## A target band gap among crystals of space group Pm

Our target is a band gap of 2.34 eV, within 0.09 eV, among 10 crystals of space group Pm. The band gap is calculated one crystal at a time with HSE06@PBE in GPAW. The geometries come from an earlier relaxation with PBE.

For each candidate we already know the mean atomic mass, shown in the table below.

| candidate | mean atomic mass (u) |
|---|---|
| Al2In2CdHgO8 | 52 |
| AlGaInBN4 | 35 |
| ZrSi4GeN8 | 28 |
| Al2GaIn5N8 | 51 |
| Al5InN6 | 28 |
| Mg2GeSnO4 | 38 |
| Al2Ga3InN6 | 38 |
| ZrSiGe3SnN8 | 41 |
| Li8H6BrClO6 | 12 |
| ZnCdGe2O4 | 48 |

The choice is guided by earlier results for crystals of space group Pm, in which those with a higher mean atomic mass mostly have a smaller band gap.

1. Our first calculation, for ZrSi4GeN8, gives 3.89 eV.
2. The value is too high. Going to a higher mean atomic mass, the next candidate is ZrSiGe3SnN8 at 41 u, giving 2.58 eV.
3. That is too high, so next we take a crystal with a higher mean atomic mass: ZnCdGe2O4, whose mean atomic mass is 48 u. It gives 1.60 eV.

Let's close this search. Our rule and the runs so far tell us the right crystal should sit between 41 u and 48 u in mean atomic mass. There is no remaining candidate in that interval. Of everything we computed, ZrSiGe3SnN8 came closest, with 2.58 eV.